### Selecting among crystals of three elements by effective electron mass

Which of 10 crystals of three elements has an effective electron mass of 2.2 mₑ, within 0.1 mₑ? To answer this, the candidates are calculated one at a time with LDA in SIESTA 5.4.2. The geometry of each crystal was relaxed beforehand, using PBEsol.

The following table collects known values. It lists the band gap of each candidate, as found in earlier calculations.

```
candidate	structure	band gap (eV)
Li3AsO4	Pmn2_1	4.06
ZrHfO4	I4_1/a	4.12
Ga4InP5	R3m	1.07
Mg2CdO3	P-3m1	2.02
TaAlO4	P2_1	2.82
AlIn2N3	R3	0.78
CdSnO3	R-3	0.95
Rb2AgSb	Cmcm	1.12
Si3Ge3N8	R-3m	2.49
ZrTiO4	Cm	2.53
```

Earlier work on crystals of three elements gives a rule. A larger band gap mostly means a larger effective electron mass. The search follows this rule.

The search begins with ZrTiO4, which gives 1.8 mₑ. This lies below the target. A crystal with a larger band gap is tried next: TaAlO4, at 2.82 eV. The result is 2.2 mₑ. This crystal fits. Two runs were made in all.